Among 9 films with (11-20) faces, we search for a surface energy of 2.43 J/m², with a tolerance of 0.07 J/m². The surface energy is calculated for one candidate after another, with PBEsol in Quantum ESPRESSO 7.5.

The table below lists the mean nearest-neighbour distance of each candidate. These values come from earlier calculations.

| candidate | crystal structure | film | mean nearest-neighbour distance (Å) |
|---|---|---|---|
| Zn4HgS5(11-20) | R3m | 7.7 Å | 2.291 |
| In5As3P2(11-20) | R3m | 8.5 Å | 2.571 |
| Li5In4(11-20) | P-3m1 | 9.4 Å | 2.851 |
| VMoN2(11-20) | P-6m2 | 8.5 Å | 2.002 |
| ZrWN2(11-20) | P-6m2 | 7.3 Å | 2.078 |
| Hf2AgN3(11-20) | R-3m | 4.9 Å | 2.060 |
| CoNiSi2Ge2(11-20) | R-3m | 3.9 Å | 2.278 |
| ZrHf2CN(11-20) | R3m | 4.9 Å | 2.111 |
| CaCuP(11-20) | P6_3/mmc | 6.0 Å | 2.435 |

For films with (11-20) faces, earlier results show that the mean nearest-neighbour distance and the surface energy mostly move in opposite ways. So a larger mean nearest-neighbour distance points to a lower surface energy. I chose candidates with this in mind.

The search begins with CoNiSi2Ge2(11-20). Its surface energy is 1.42 J/m².

That value is too low. We move to a smaller mean nearest-neighbour distance and take VMoN2(11-20), whose mean nearest-neighbour distance is 2.002 Å. The result is 2.39 J/m².

This is within the tolerance. So this crystal is the one, found after two runs.